Exercise: at which share of Te replaced by Se does the lattice parameter b of TaMoTe4 (single layer) reach 5.8535 Å, within 0.0200 Å? Calculations with PET-OMAD-S in UPET 0.3.1 answer this. We may compute the crystal at 0, 25, 50, 75 and 100 % and at no other setting.

Run 1, at 25 %, gives 6.0523 Å.

The value is above the target, but one point gives no direction. A second run at 0 % gives 6.1681 Å.

Drawing a straight line through the last two points puts the target near 68 %. We run the nearest setting, 75 %, and get 5.8490 Å.

This matches 5.8535 Å within the tolerance, which ends the search.